The aim is to find the biaxial strain in the (0001) plane at which the mean nearest-neighbour distance of SiC (R3m) reaches 1.8901 Å, within 0.0010 Å. This is determined by calculations with Tersoff in LAMMPS. Only the settings -1.6, -0.8, 0, +0.8 and +1.6 % can be used for the runs.

An initial calculation at 0 % resulted in 1.8876 Å. Because stretching a crystal usually moves its atoms apart, a result that is too low indicates on which side the next setting lies. +1.6 % was therefore run, giving 1.8926 Å. Joining the last two results by a straight line puts the target at roughly +0.80 %. At +0.8 %, the nearest available setting, the result was 1.8901 Å. The target of 1.8901 Å is thereby met within the tolerance, and the search was stopped.